# Biaxial strain in the (11-20) plane as a means of setting the mean nearest-neighbour distance of InGaZnO4 (R3m)

The aim is to determine the biaxial strain in the (11-20) plane for which InGaZnO4 (R3m) attains a mean nearest-neighbour distance of 2.04 Å, within a tolerance of 0.01 Å. The calculations are carried out in UPET with PET-OMat-S. Calculations are available only at the following settings: -3, -1.5, 0, +1.5 and +3 %.

Starting at 0 %, the value obtained is 2.01 Å.

So far the result is too low. It is known that stretching a crystal usually moves its atoms apart. The search therefore moves to +1.5 %, which yields 2.02 Å.

From the last two runs, a linear estimate puts the target at about +4.5 %. Of the settings available, +3 % lies closest, and there the result is 2.04 Å.

With 2.04 Å at +3 %, the target is reached. The search required three runs.